There are 8 films that contain mercury to choose from. We look for one with a density of states near the Fermi level of 0.245 states/eV per atom, within 0.030 states/eV per atom, calculating one candidate at a time with PBEsol in the unnamed plane-wave code. The mean nearest-neighbour distance of each candidate has been calculated before. The table that follows reports these results.

```
candidate         crystal structure                     film  mean nearest-neighbour distance (Å)
Th3In4Hg2(11-20)                  –   7 Å, In at the surface                                 3.02
Th4AgHg(101)                      –   9 Å, Hg at the surface                                 3.07
Cd5HgO6(010)                   C2/m                   10.0 Å                                 2.27
Mg2CdHg3(001)                     –  14 Å, Cd at the surface                                 2.96
ThHg2(11-20)                      –   7 Å, Hg at the surface                                 3.03
MgHg2(001)                        –  14 Å, Hg at the surface                                 2.91
Th2Cd3Hg3(0001)                   –  10 Å, Hg at the surface                                 3.02
Y4InAgHg2(11-20)               R-3m                   12.9 Å                                 3.08
```

Among films that contain mercury, a larger mean nearest-neighbour distance has mostly gone with a higher density of states near the Fermi level in earlier results. The search uses this to choose among the candidates.

1. Starting with Y4InAgHg2(11-20), we obtain 1.051 states/eV per atom.
2. The next candidate, Cd5HgO6(010), has a smaller mean nearest-neighbour distance of 2.27 Å, since the last result was too high. It gives 0.230 states/eV per atom.

This lies within the tolerance. This crystal is the one that was sought.